## Which biaxial strain in the (0001) plane gives GePbSe3 (P3m1) the mean nearest-neighbour distance we want?

The task is to find the biaxial strain in the (0001) plane at which GePbSe3 (P3m1) has a mean nearest-neighbour distance of 2.7755 Å, within 0.0040 Å. I use rVV10 in the unnamed plane-wave code for the calculations. For this exercise, runs are possible at -3, -1.5, 0, +1.5 and +3 % only.

I begin with -3 %, which yields 2.7522 Å. The current result is too low. I use the fact that stretching a crystal usually moves its atoms apart to choose the side, and run -1.5 %. The result is 2.7743 Å. That is close enough to 2.7755 Å, and the search ends.